### Finding the biaxial strain in the (001) plane that gives AlCl3 (C2/m) the strain normal to the plane we want

Our goal here is a strain normal to the plane of 0.7 % for AlCl3 (C2/m), within 0.1 %. We vary the biaxial strain in the (001) plane and calculate each setting with PBE+D3(BJ) in Quantum ESPRESSO. The runs are limited to -2, -1, +1 and +2 %, and nothing in between.

At +1 %, our first calculation gives −0.3 %. Right now we are too low. Here the physics helps: a crystal that is stretched in a plane usually gets thinner across it. That points us to −1 %, which gives 0.3 %.

A straight line through our last two results says about −2.3 %. We pick −2 %, the setting nearest to it, and get 0.6 %. That falls inside the tolerance around the target, and we are done after three runs.